The biaxial strain in the (001) plane is sought at which the volume per atom of CaNb2O6 (P4_2/mnm) reaches 12.28 Å³, within 0.03 Å³. This is answered by calculations with PET-OMAD-S in UPET. Calculations can be carried out at -3.6, -2.4, -1.2 and 0 %, and at no other settings.

A first run at 0 % gives 12.49 Å³.

The present value is too high. The side to search is set by a known relation: stretching a crystal usually gives it more volume. Accordingly -2.4 % is used. It yields 12.09 Å³.

The last two runs are joined by a straight line. It meets the target at about -1.3 %. At -1.2 %, the nearest setting, 12.29 Å³ is found.

This is within the tolerance, and the search ends.